## Screening crystals of two elements by density

The target is a density of 1.85 g/cm³, within 0.20 g/cm³, and the candidates are 12 crystals of two elements. Calculations with r2SCAN in the unnamed plane-wave code are run for one of them at a time. The table below lists the known mean atomic mass of each candidate.

| candidate | structure | mean atomic mass (u) |
|---|---|---|
| MgO | wurtzite | 20 |
| Zn2As | I4/mmm | 69 |
| Al2O | antifluorite | 23 |
| AlP | zinc blende | 29 |
| YB | rock salt | 50 |
| Si2S | P6_3/mmc | 29 |
| SiO2 | I4/mmm | 20 |
| SnSe | P6/mmm | 99 |
| CdI2 | CdI2 type | 122 |
| MgO | Ibam | 20 |
| Ga3Sb | I4/mmm | 83 |
| SbP | rock salt | 76 |

Among crystals of two elements, a higher mean atomic mass has mostly gone with a higher density in earlier results. We use this to decide which candidate to try. For CdI2, the first candidate, the density is 5.31 g/cm³. The result exceeds the target. Next comes YB, with a lower mean atomic mass of 50 u, and it gives 4.29 g/cm³. Too high. The next candidate, SiO2, has a lower mean atomic mass of 20 u and gives 1.91 g/cm³. That matches the target of 1.85 g/cm³, so this crystal is the one sought.